**Picking, from gallium-doped crystals that contain palladium, a crystal with a chosen substitution energy**

Using UPET 0.3.1 and PET-OMAD-S, the substitution energy of 11 gallium-doped crystals that contain palladium is calculated candidate by candidate until one reaches -0.57 eV within 0.04 eV.

Here are the candidates together with their distance to the site's neighbours, taken from earlier calculations.

| candidate | crystal structure | defect | mean distance to neighbours (Å) |
|---|---|---|---|
| LiPdPt6 | P4/mmm | Ga-doped, cell of 32 atoms | 2.725 |
| Al3Pd2 | P-3m1 | Ga-doped, cell of 30 atoms | 2.566 |
| Pd | fcc | Ga-doped, cell of 27 atoms | 2.715 |
| HgPd | P4/mmm | Ga-doped, cell of 32 atoms | 2.821 |
| PdPtSiGe | P2_1/m | Ga-doped, cell of 32 atoms | 2.658 |
| Ni3Pd2Pt3Si4 | Pm | Ga-doped, cell of 24 atoms | 2.474 |
| PdSi | P2_13 | Ga-doped, cell of 32 atoms | 2.780 |
| ScPd6Sb | P4/mmm | Ga-doped, cell of 32 atoms | 2.763 |
| PdPb2 | I4/mcm | Ga-doped, cell of 24 atoms | 3.323 |
| Pd4SiGe | P-6 | Ga-doped, cell of 36 atoms | 2.602 |
| ZnAl4Pd | I222 | Ga-doped, −1.2% biaxial strain in the (100) plane, cell of 24 atoms | 2.643 |

Earlier results for gallium-doped crystals that contain palladium show that those with a larger distance to the site's neighbours mostly have a lower substitution energy. This guides the choice of the next candidate. The first candidate is Ga-doped ScPd6Sb, whose substitution energy comes out as -0.32 eV. Too high, then. Next is Ga-doped HgPd, whose distance to the site's neighbours of 2.821 Å is larger, and it yields -0.57 eV. Since this crystal meets the target, the search is complete after two runs.